# A search among crystals that contain tin for a chosen Fermi velocity

In this section I look among 10 crystals that contain tin for one whose Fermi velocity is 7.12 ×10⁵ m/s, to within 0.30 ×10⁵ m/s. Each candidate was calculated in turn with LDA, using SIESTA.

From earlier calculations, the mean nearest-neighbour distance of each candidate is already known. I list these values in the following table.

| candidate | structure | mean nearest-neighbour distance (Å) |
|---|---|---|
| Au3Sn | P-6m2 | 2.883 |
| LiZnAuSn | F-43m | 2.776 |
| PdSnSb2 | R3m | 2.644 |
| HgSnTeSe | R3m | 2.919 |
| GeSn2C | P3m1 | 2.319 |
| AuSn | CsCl type | 2.992 |
| AgAu2Sn | P-6m2 | 2.739 |
| LiPt2Sn | Heusler | 2.706 |
| SnS | WC type | 2.876 |
| SiSn | P-3m1 | 2.531 |

My choice is guided by earlier results for crystals that contain tin, in which those with a larger mean nearest-neighbour distance mostly also show a higher Fermi velocity.

The search starts with LiZnAuSn. Its Fermi velocity is 11.00 ×10⁵ m/s. Too high. The next choice is therefore PdSnSb2, with a smaller mean nearest-neighbour distance of 2.644 Å. Its result is 7.04 ×10⁵ m/s. This crystal is the one sought, and two runs were enough to find it.